Which pressure gives TiIr (CsCl type) a mean nearest-neighbour distance of 2.672 Å, within 0.002 Å? Calculations with PBEsol in VASP 6.6.1 will tell us. Before guessing, remember that the setting can only be 0, 4, 8 and 12 GPa, because those are the runs we are able to do.

We start at 4 GPa and get 2.656 Å. So far the result is too low. We know that pressure usually brings the atoms closer together. That points us to 0 GPa, which comes out at 2.671 Å. That is within the tolerance, so we stop.